At which share of Fe replaced by Cu does the lattice parameter c of MnFeCoNi (P4mm) come to 5.48 Å, within 0.01 Å? We answer this with calculations using PET-OMat-S in UPET 0.3.1. We restrict the calculations to the settings 0, 25, 50, 75 and 100 %, since the setup admits no others.

At 75 %, the first calculation yields 5.54 Å. We are above the target and do not yet know the direction, so we probe 25 %. The result is 5.66 Å. The last two runs define a line that meets the target at roughly 100 %. We take the nearest setting, 100 %, and get 5.48 Å. With this result inside the tolerance around the target of 5.48 Å, the search concludes after three runs.

Below we list the runs described so far, one row per run, in order of execution.

| share replaced (%) | c (Å) |
|---|---|
| 75 | 5.54 |
| 25 | 5.66 |
| 100 | 5.48 |